Which of 12 crystals that contain silver reaches a minimum direct gap of 1.257 eV, to within 0.060 eV? Candidates are calculated in turn with PBEsol in SIESTA. The calculations rest on structures relaxed earlier with PBE. The table gives the known mean atomic mass of every candidate.

\begin{tabular}{lr}
\hline
candidate & mean atomic mass (u) \\
\hline
AgReS4 (I4\_1/amd) & 70.39 \\
AgBS2 (I-42d) & 45.70 \\
Cu7AgO4 (R-3m) & 51.39 \\
Ag2GeS3 (Cmc2\_1) & 64.09 \\
Mn2InAgTe4 (I-42m) & 105.37 \\
LiAgF2 (Pmn2\_1) & 38.20 \\
LiTa2AgO6 (Cmmm) & 57.27 \\
LaTa2AgO7 (I-4m2) & 65.52 \\
LaAgSO (P4/nmm) & 73.71 \\
TaNbAg2O6 (R3) & 58.56 \\
Li3AgBrCl3 (I4mm) & 39.37 \\
TaNbAg2O6 (C2) & 58.56 \\
\hline
\end{tabular}

For crystals that contain silver, earlier results link a higher mean atomic mass with a smaller minimum direct gap in most cases, which indicates where to look next.

First, AgBS2 is calculated, giving a minimum direct gap of 2.166 eV. The next candidate, LaTa2AgO7, has a higher mean atomic mass of 65.52 u, chosen because the last result was too high. Its result is 1.369 eV. From a linear estimate, the target should correspond to a mean atomic mass of about 68.31 u. Next is AgReS4, whose mean atomic mass of 70.39 u is nearest to that, giving 1.230 eV. With this result the crystal sought is found, and no further candidates are examined.